The aim is to find, among 9 crystals of four elements, one with a minimum direct gap of 2.2 eV (tolerance 0.1 eV). Each candidate is calculated in turn with PBE in VASP.

For reference, here is the formation energy of every candidate, taken from earlier calculations:

\begin{tabular}{lrr}
\hline
candidate & structure & formation energy (eV/atom) \\
\hline
Mg3PbTe2Se2 & Pm & -0.8406 \\
Li2NbPO6 & R3 & -2.2765 \\
LuScAl2O6 & P2\_1/c & -3.1186 \\
MgCdSn2O4 & Imm2 & -1.3870 \\
WMoTeO9 & P3m1 & -1.5932 \\
KAgIBr & R3m & -0.9929 \\
Sr3LiNbO6 & R-3c & -2.7886 \\
ScAlSi2O7 & C2 & -3.0003 \\
Zr2HfTiS8 & C2/m & -1.4718 \\
\hline
\end{tabular}

The choice is guided by earlier results for crystals of four elements, where a higher formation energy mostly came with a smaller minimum direct gap.

Starting with Mg3PbTe2Se2, the minimum direct gap comes out as 1.8 eV. Too low, so next a crystal with a lower formation energy: KAgIBr (-0.9929 eV/atom), which gives 2.2 eV. This crystal meets the target within the tolerance. Total: two runs.